Below, 14 crystals of space group P6_3mc are examined one at a time until one has a band gap within 0.100 eV of 1.330 eV. Each band gap is calculated with r2SCAN in the unnamed plane-wave code. All crystal structures were first relaxed with PBE, and the calculations were then done on those structures.

For all candidates the mean atomic mass is already known. It is listed here.

```
candidate  mean atomic mass (u)
SiSnC2                     42.7
ScGa2N3                    37.7
YAuGe                     119.5
ScNbInC                    66.2
SiC                        20.0
AlGa2N3                    34.7
ZnS                        48.7
MgAg6O4                    66.9
Li6MgO4                    11.8
Na6MgO4                    20.6
TiNbAlC                    44.9
MgCu6O4                    42.7
Ga2InN3                    49.4
WSiC2                      59.0
```

Earlier results for crystals of space group P6_3mc show that those with a higher mean atomic mass mostly have a smaller band gap. This guides the choice of the next candidate.

Starting with Li6MgO4, we obtain 5.010 eV. The value is too high, which points to a higher mean atomic mass. The next choice, MgAg6O4 at 66.9 u, yields 0.000 eV. A linear estimate from the last two results points to a mean atomic mass of about 52.3 u. The closest candidate left is Ga2InN3, at 49.4 u. It gives 0.795 eV. A straight line through the last two results puts the target at a mean atomic mass of about 37.6 u. Of the remaining candidates, ScGa2N3 comes nearest (37.7 u), and it gives 2.473 eV. From a linear estimate based on the last two results, the target should lie at a mean atomic mass of roughly 45.7 u. We take TiNbAlC, whose mean atomic mass of 44.9 u is nearest, and get 0.000 eV. The value lies below the target. The next candidate, SiSnC2, has a lower mean atomic mass of 42.7 u and yields 1.395 eV. This is the crystal we were looking for, and the search ends here.